Which of the 11 films with (110) faces has an electron affinity within 0.080 eV of 3.746 eV? I calculated the candidates in turn with HSE06, using VASP 6.6.1. The crystal structures had been relaxed with PBEsol before these calculations.

The band gap of each candidate is known from earlier calculations and is listed below.

| candidate | crystal structure | film | band gap (eV) |
|---|---|---|---|
| CdSe(110) | zinc blende | 6.4 Å | 2.4 |
| GaAgSe2(110) | I-42d | 8.4 Å | 2.4 |
| CaH2(110) | fluorite | 5.7 Å | 2.5 |
| BN(110) | zinc blende | 8.9 Å | 3.7 |
| Lu2Si2O7(110) | C2/m | 5.3 Å | 5.2 |
| Be5Sn5Sb6As4(110) | – | 11 Å, As at the surface | 0.5 |
| Zn2TeSe(110) | – | 8 Å, Te at the surface | 2.6 |
| GeSnTe2(110) | P4/mmm | 12.2 Å | 0.7 |
| HgSe(110) | zinc blende | 10.9 Å | 1.0 |
| Zn2SeS(110) | – | 8 Å, S at the surface | 3.1 |
| TiRhAs(110) | – | 8 Å, As at the surface | 0.6 |

Earlier results for films with (110) faces show that those with a larger band gap mostly have a smaller electron affinity, and this is used to guide the choice of candidates.

Starting with Zn2TeSe(110), the result is 2.937 eV.

Too low, so HgSe(110) was next, as its band gap of 1.0 eV is smaller. The result was 4.703 eV.

The value is too high. Moving to a larger band gap, the next candidate was CdSe(110), with 2.4 eV, and it gave 3.752 eV.

This crystal is therefore the one that was sought.